The aim is a crystal among 11 crystals of space group P-3m1 whose effective electron mass is 0.302 mₑ, within 0.020 mₑ. The effective electron mass is obtained with GLLB-SC in GPAW 26.7.0 for one candidate after another. Structures used here come from an earlier relaxation with PBEsol. The following values of band gap come from earlier calculations on the candidates.

| candidate | band gap (eV) |
|---|---|
| K3NaS2O8 | 10.0 |
| BaZn2F6 | 7.1 |
| NaAgCl2 | 3.5 |
| BaCa2Sb2 | 2.4 |
| Al2GaN3 | 5.0 |
| Mg3AsP | 2.4 |
| BaMg2Sb2 | 1.8 |
| Ca2PbF6 | 7.7 |
| Na2PdC2 | 2.3 |
| Pb2SeS | 2.2 |
| MgAl2C2 | 3.1 |

Earlier results for crystals of space group P-3m1 show that those with a larger band gap mostly have a larger effective electron mass. This trend guided the choice of candidates.

First, NaAgCl2 is calculated: 0.470 mₑ.

The result exceeds the target. Pb2SeS, whose band gap is smaller at 2.2 eV, follows and gives 0.293 mₑ.

The crystal matches the target of 0.302 mₑ. The search ends after two runs.